**Search over biaxial strain in the (110) plane for a target phonon-limited electron mobility at 300 K normal to the strained plane in SiC (zinc blende)**

Below, the biaxial strain in the (110) plane is varied for SiC (zinc blende) until its phonon-limited electron mobility at 300 K normal to the strained plane lies within 40.0 cm²/(V s) of 1727.8 cm²/(V s). The calculations were done in Quantum ESPRESSO with PBEsol. For the mobility, the bands were fitted to HSE06 in VASP, and the electron–phonon couplings come from a GGA in Quantum ESPRESSO. Calculations are available only at the following settings: 0, +1.5, +3 and +4.5 %.

The first run, at 0 %, gives 2053.0 cm²/(V s).
With the first run at the edge of the range and its value too high, there is just one direction left. We continue with +3 % and obtain 1548.2 cm²/(V s).
A straight line through the two latest points meets the target at roughly +1.9 %, so the next run is at the nearest available setting, +1.5 %. It yields 1702.1 cm²/(V s).
With this result the target of 1727.8 cm²/(V s) is met, and the search ends.